You vary the share of Bi replaced by Sb for Bi6Te3Se4S2 (P-1) until its lattice parameter c comes to 9.9949 Å within 0.0060 Å. The calculations run in VASP with rev-vdW-DF2. Only the settings 0, 33.3, 50, 83.3 and 100 % are available for runs.

The first run, at 83.3 %, gives 9.9699 Å. Too low, and with only one point you cannot tell the direction. The next run, at 33.3 %, gives 10.0190 Å.

A linear estimate from the last two runs points to about 58 %. You take the closest setting, 50 %, and get 9.9945 Å. This lies within the tolerance, so the search stops.